A target effective electron mass sought within crystals that contain indium

The question addressed here is which of 10 crystals that contain indium reaches an effective electron mass of 0.36 mₑ, with a tolerance of 0.01 mₑ. It is answered by calculating the effective electron mass with revTPSS in VASP, candidate by candidate. All structures used here were previously relaxed with PBEsol. The following table lists the band gap of the candidates, taken from previous calculations.

```
candidate,structure,band gap (eV)
AlInTeC,R3m,0.46
Al2InAsP2,P3m1,0.74
InAlN2,P-4m2,1.04
Sc3InN4,C2/m,0.70
Li3InH8N4,I-4,1.36
Ga2InAsP2,Imm2,0.90
Sc3GaIn2N6,P3m1,0.72
Y2GaInN4,R3m,1.07
In4SbP3,I-42m,0.35
AlIn2As3,Imm2,0.55
```

Among crystals that contain indium, earlier results indicate that a larger band gap mostly goes with a larger effective electron mass. The choice of candidates follows this trend. The initial calculation, for AlInTeC, returns 0.07 mₑ. This lies below the target. With its larger band gap of 0.72 eV, Sc3GaIn2N6 is calculated next and gives 0.38 mₑ. Linear estimation from the two latest results points to a band gap near 0.70 eV. The remaining candidate closest to this is Sc3InN4 (0.70 eV), for which the result is 0.36 mₑ. This is close enough to the target of 0.36 mₑ, and the search concludes with this crystal after three runs.